### Determination of the pressure that yields a target Fermi velocity in Re (hcp)

The aim is to identify the pressure for which Re (hcp) exhibits a Fermi velocity of 5.88 ×10⁵ m/s within 0.01 ×10⁵ m/s. The calculations employ LDA as implemented in FLEUR MaX-R8.1. The crystal structures were relaxed beforehand with r2SCAN. Runs could be performed exclusively at 0, 5, 10 and 15 GPa, and no intermediate settings were considered.

We begin at 0 GPa, which gives 5.60 ×10⁵ m/s. A result that is too low at the outermost setting leaves only one direction open. The subsequent run therefore used 5 GPa, for which the value was 5.70 ×10⁵ m/s.

A straight line through the last two runs reaches the target at approximately 14.0 GPa. The nearest available setting, 15 GPa, gives 5.88 ×10⁵ m/s. The result agrees with the target of 5.88 ×10⁵ m/s within the tolerance, which concludes the search.

The following table summarises all runs in the order in which they were performed.

| pressure (GPa) | mean Fermi velocity (×10⁵ m/s) |
|---|---|
| 0 | 5.60 |
| 5 | 5.70 |
| 15 | 5.88 |